The question was at which pressure the band gap of HfPbSO2 (P4/mmm) came to 1.35 eV, within 0.01 eV. This was answered by PBE calculations in Quantum ESPRESSO. We could run the calculations at 0, 5, 10 and 15 GPa, and at no other settings.

Run 1 was made at 0 GPa and gave 1.46 eV. The first run had used a setting at one end of the range, and its result was too high. Only settings on one side were left, so 10 GPa came next. It gave 1.40 eV. The last two results, joined by a straight line, put the target near 18.3 GPa. The next run was at 15 GPa, the closest available, and gave 1.35 eV. This result was close enough to the target of 1.35 eV, within the tolerance, and the search was finished.